This entry determines the share of Se replaced by S at which the maximum zone-centre vibration frequency of GaCuSe2 (I-42d) reaches 352.6 cm⁻¹, within 4.0 cm⁻¹, using HSE06 calculations in the unnamed code. Runs exist for 0, 25, 50, 75 and 100 % only.

At 100 %, the starting point, the result is 364.0 cm⁻¹. Too high a value at the very first setting, which lies at one end of the range, leaves settings on one side only. Of these, 75 % is tried next and gives 355.0 cm⁻¹. The search is complete after two runs, since the result lies within the tolerance.